The aim here is to identify, among 12 films that contain hafnium, a crystal whose ionisation energy equals 4.476 eV within 0.100 eV. Candidates are calculated one after another with PBEsol in Quantum ESPRESSO. The candidates, together with their mean nearest-neighbour distances from earlier calculations, are listed below.

```
candidate	crystal structure	film	mean nearest-neighbour distance (Å)
Hf2Ti2SeO7(100)	–	8 Å, Se at the surface	1.95
HfSnO4(010)	P2_1/c	9.6 Å	2.01
Hf3Ge2O10(001)	–	8 Å, Ge at the surface	1.89
BaLa2HfO6(001)	P2_1/c	8.7 Å	2.17
Hf4P4C(100)	I4/mmm	9.1 Å	2.39
HfPtGe(110)	half-Heusler	10.8 Å	2.58
BaHfAg2O4(010)	C2/m	8.5 Å	2.08
HfTiO4(010)	P2_1/m	5.8 Å	1.85
Y2HfSiO7(010)	Cm	13.8 Å	1.85
HfSnS4(010)	Pc	12.6 Å	2.49
BaHfO2(11-20)	R3m	5.5 Å	2.07
Li2HfO3(010)	C2/c	4.5 Å	2.02
```

Previous results for films that contain hafnium indicate that the ionisation energy is mostly lower where the mean nearest-neighbour distance is larger. This relation informs the selection. For HfTiO4(010), the first candidate, the calculation yields 7.589 eV. To lower the result, the search moves to a larger mean nearest-neighbour distance, selecting Hf4P4C(100) (2.39 Å). The value obtained is 4.511 eV. With this value, the crystal meets the target of 4.476 eV and the search is complete after two runs.